## Search among crystals that contain copper for a given bulk modulus

For 12 crystals that contain copper, the aim is to find one with a bulk modulus of 57.80 GPa (tolerance 4.00 GPa). The bulk modulus was obtained one candidate at a time, using PET-OMat-S in UPET. From earlier calculations, formation energy is available for every candidate and is given in the table below.

| candidate | structure | formation energy (eV/atom) |
|---|---|---|
| CoCu3 | Cu3Au type | 0.18 |
| Co3NiCu3Ag | P-6m2 | 0.22 |
| Mn2CoCuSn2 | P-6m2 | 0.04 |
| Ni2CuSn | Amm2 | −0.12 |
| CoCu2SnTe4 | C2 | −0.08 |
| Ta2Cu | P4/mmm | 0.69 |
| MnCdCu4Sn2S8 | Amm2 | −0.42 |
| CaCdCu4Sn2S8 | P-42m | −0.57 |
| CuPdSn2 | P-3m1 | −0.27 |
| CoNiCuMo | I-4m2 | 0.12 |
| In2FeCu4W | R-3m | 0.36 |
| NiCuAg4Sn2 | P-4m2 | 0.00 |

The choice was guided by a trend seen in earlier results for crystals that contain copper: a higher formation energy mostly comes with a higher bulk modulus. The first candidate is Ni2CuSn, for which a bulk modulus of 148.11 GPa is obtained. To bring the result down, CaCdCu4Sn2S8 was tried, having a lower formation energy of −0.57 eV/atom. It gives 59.98 GPa. The result lies within tolerance, so this is the crystal being searched for.